The lattice parameter b of AgW3 (P2/m) is to be brought to 4.5239 Å (tolerance 0.0020 Å) by varying the pressure. Each run uses rev-vdW-DF2 in CP2K. Settings that can be run are limited to 0, 2.5, 5 and 7.5 GPa.

Initial setting 0 GPa. Result: 4.5336 Å. Value too high at this point. Because pressure usually shortens the lattice parameters, the correction points toward 5 GPa. Run at 5 GPa: 4.5119 Å. Straight-line estimate: 2.2 GPa. Next run at the nearest available setting, 2.5 GPa. Result 4.5232 Å. That meets the target 4.5239 Å within tolerance. Search stopped after three runs.